This search looks for the biaxial strain in the (010) plane that gives HfSn3O8 (Pmmm) a band gap of 2.964 eV. The tolerance is 0.050 eV. Each run uses GLLB-SC in GPAW. Relaxation of the structures was done first, with PBEsol. Settings are fixed in advance. They are 0, +1.5, +3 and +4.5 %, and runs are possible at these only.

The search starts at 0 %. The result is 3.857 eV. The first run used the setting at one end of the range. Its value was too high. Only settings on one side remain. The next run uses +1.5 %. It gives 3.552 eV. The last two runs define a straight line. It meets the target near +4.4 %. The run is made at +4.5 %, the nearest setting, and gives 2.950 eV. The target is met. The search ends here, after three runs.